We have 9 crystals that contain aluminium and want one with a minimum direct gap of 2.69 eV, give or take 0.07 eV. Each candidate gets its own revTPSS calculation in VASP 6.6.1. Before these calculations, rev-vdW-DF2 relaxes the crystal structures. Below, each candidate appears with its known mean atomic mass.

```
candidate  structure  mean atomic mass (u)
AlB3N4          Pmm2                 14.43
AlB3P4          Pmm2                 22.91
AlBN2           Pmma                 16.45
AlB5N6          Amm2                 13.76
AlB2N3          Cmcm                 15.10
Al2PCl          P3m1                 30.10
AlBN2          P-6m2                 16.45
AlB2P3          Cmcm                 23.59
AlB3As4         Pmm2                 44.89
```

Earlier results for crystals that contain aluminium show that those with a higher mean atomic mass mostly have a smaller minimum direct gap. This trend guides the choice of candidates. We begin with AlB2P3, which gives 0.88 eV. That is too low, so we pick a crystal with a lower mean atomic mass: AlB5N6, with 13.76 u. It gives 3.01 eV. On a straight line, the target sits at a mean atomic mass around 15.24 u. We pick AlB2N3, whose mean atomic mass of 15.10 u comes closest, and obtain 2.66 eV. That matches the target of 2.69 eV, and the search ends after three runs.